# Pressure as a control on the product of resistivity and mean free path of Ti (hcp)

This section traces a search for the pressure at which the product of resistivity and mean free path of Ti (hcp) equals 10.5 ×10⁻¹⁶ Ω m², within 0.1 ×10⁻¹⁶ Ω m², based on PBEsol calculations performed in VASP 6.6.1. No settings other than 0, 3, 6, 9 and 12 GPa were considered in the runs.

The first run, at 0 GPa, gives 11.3 ×10⁻¹⁶ Ω m². With the extreme setting already giving too high a value, the search can only proceed in one direction. The next run therefore uses 6 GPa, and the value it gives is 11.0 ×10⁻¹⁶ Ω m².

That moved toward the target without reaching it. Continuing in the same direction to 9 GPa gives 10.8 ×10⁻¹⁶ Ω m². A linear estimate from the last two results places the target near 13.5 GPa. We therefore run at 12 GPa, the closest available setting, and obtain 10.6 ×10⁻¹⁶ Ω m². The value falls within the tolerance, and the search stops here, having used four runs.

For reference, all of these runs are collected in the following table in the order they were made.

| pressure (GPa) | resistivity × mean free path (×10⁻¹⁶ Ω m²) |
|---|---|
| 0 | 11.3 |
| 6 | 11.0 |
| 9 | 10.8 |
| 12 | 10.6 |